The search covers 13 crystals that contain tin, looking for an effective hole mass of 1.818 mₑ within 0.070 mₑ. I calculated the effective hole mass for one candidate at a time, with r2SCAN+rVV10 in the unnamed plane-wave code. Earlier calculations give the band gap for every candidate, listed here:

| candidate | band gap (eV) |
|---|---|
| Si3Ge2SnC6 (P-62m) | 1.4 |
| Hf3SnPb2O9 (P-3m1) | 2.5 |
| SrHfSnPbO6 (Pmmm) | 3.9 |
| TiSnPb2O6 (P4mm) | 2.8 |
| Sr2HfSnO6 (Fm-3m) | 4.9 |
| Si3SnO8 (P3m1) | 3.9 |
| ZrTiSn2O6 (R3m) | 2.3 |
| GeSnPb6Se8 (Cm) | 0.3 |
| HgSnPb4S6 (P-3m1) | 0.5 |
| Zr2SnPbO6 (Pmm2) | 1.8 |
| SnPb2I6 (P-3m1) | 2.3 |
| HfSiSn2O8 (Cmmm) | 3.0 |
| PtSnSe2S2 (C2/m) | 0.5 |

Earlier results for crystals that contain tin show that those with a larger band gap mostly have a larger effective hole mass. That gives a sensible way to choose which candidate to try. For the first run I took Si3SnO8, and the result is 2.155 mₑ. This is more than the target, which points toward a smaller band gap. HfSiSn2O8, with 3.0 eV, gives 1.817 mₑ. This is close enough to the target of 1.818 mₑ, so the search ends here, after two runs.